Screening crystals that contain aluminium by band gap

The aim is to find, among 12 crystals that contain aluminium, one with a band gap of 1.191 eV to within 0.060 eV. Each candidate was calculated in turn with PBE in Quantum ESPRESSO. Earlier calculations give the formation energy of each candidate:

| candidate | formation energy (eV/atom) |
|---|---|
| TiAl4Cu (Amm2) | −0.28 |
| AlGaAsN (P-6m2) | 0.28 |
| BaSrAl7Ge (P4mm) | −0.26 |
| GaAlP2 (F-43m) | −0.53 |
| AlInFe2Cu2 (P-6m2) | 0.08 |
| VAlCd4O8 (P2/m) | −1.58 |
| Y2AlN3 (P-3m1) | −1.36 |
| Al2In3P5 (Imm2) | −0.39 |
| AlGaInSbAs2 (Pmn2_1) | −0.24 |
| Ca2TaAlO6 (P4/mmm) | −2.98 |
| AlGa2B2P5 (R3m) | −0.22 |
| Al3GaSb4 (R3m) | −0.17 |

Among earlier results for crystals that contain aluminium, those with a higher formation energy mostly have a smaller band gap, which guides the choice here.

1. We began with AlGa2B2P5, which gives 0.729 eV.
2. Below the target, hence a lower formation energy: GaAlP2, with −0.53 eV/atom, gives 1.559 eV.
3. The last two results, taken on a straight line, point to a formation energy near −0.39 eV/atom. Next is Al2In3P5, closest at −0.39 eV/atom. It gives 1.159 eV.

That identifies the crystal sought, and no further candidates are needed.